Setting the lattice parameter a of CdS (zinc blende) by varying the share of S replaced by I

The task is to find the share of S replaced by I that brings the lattice parameter a of CdS (zinc blende) to 5.9015 Å, within 0.0040 Å. Each run is a calculation with MACE-MPA-0+D3(BJ) in MACE. The choice of setting is limited. A run can be made at 0, 3.7, 6.25 and 12.5 % only.

At 6.25 %, the starting point, the value is 5.9177 Å. The result lies too high. A single run cannot tell us the direction. A second run at 12.5 % gives 5.9626 Å.

A straight line through the two latest results suggests about 4.0 %. Since 3.7 % is the nearest setting, we run there. It gives 5.8989 Å. This is within the tolerance. No further run is needed.